Problem: at which strain along [11-20] under uniaxial stress does the volume per atom of SiC (P3m1) reach 10.55 Å³, to within 0.02 Å³? We answer this with r2SCAN calculations in the unnamed code. Keep in mind that calculations are available only at -3, -1.5, 0, +1.5 and +3 %, so the answer has to be one of these settings.

A first run at +1.5 % gives 10.45 Å³. So far the result is too low. Recall that stretching a crystal usually gives it more volume. Following that, we try +3 % next and obtain 10.55 Å³. That is close enough to the target of 10.55 Å³, and the search ends after two runs.